## Crystals of four elements: locating a crystal by its Young's modulus

Among 11 crystals of four elements, I searched for a Young's modulus of 42.10 GPa within 10.00 GPa, running PET-OMat-S in UPET 0.3.1 for one candidate at a time.

Known volumes per atom from earlier calculations, per candidate:

```
candidate	volume per atom (Å³)
Ga2InBAs4 (P3m1)	22.65
HfWMo2N2 (P4mm)	12.63
YSc2GaN4 (P1)	12.28
Al6GaBN8 (F-43m)	10.20
YScAl4N6 (Cm)	12.20
Mg2GaAgSe4 (I-42m)	26.33
Nb2NiSnO8 (C2/m)	14.23
Cd3SnTe2S2 (P4/mmm)	26.19
YTaBe2Si2 (P-3m1)	14.87
TiMnPb2O6 (P4/mmm)	12.25
Zn2HgTe2Se (I-4m2)	29.72
```

For crystals of four elements, previous results show a trend: larger volume per atom, mostly lower Young's modulus. The choice of candidates follows it.

Starting with HfWMo2N2, the Young's modulus comes out as 350.71 GPa.

Too high. Moving to a larger volume per atom, I ran Zn2HgTe2Se (volume per atom 29.72 Å³) and got 51.25 GPa.

This crystal meets the target within the tolerance. Total: two runs.